## Finding the strain along [0001] under uniaxial stress at which Zr4WC5 (R-3m) reaches a target uniaxial stress

Here the strain along [0001] under uniaxial stress is varied until the uniaxial stress of Zr4WC5 (R-3m) comes to 6.1 GPa, allowing 1.0 GPa either way. Each run is a PBEsol calculation in VASP 6.6.1. Only the following settings can be run: -3, -1.5, +1.5 and +3 %.

At -3 % the result is -12.3 GPa. The value so far is too low. Since more stretching needs more tensile stress, the next setting to try is +1.5 %, which gives 6.0 GPa. That falls within the tolerance around the target, which ends the search.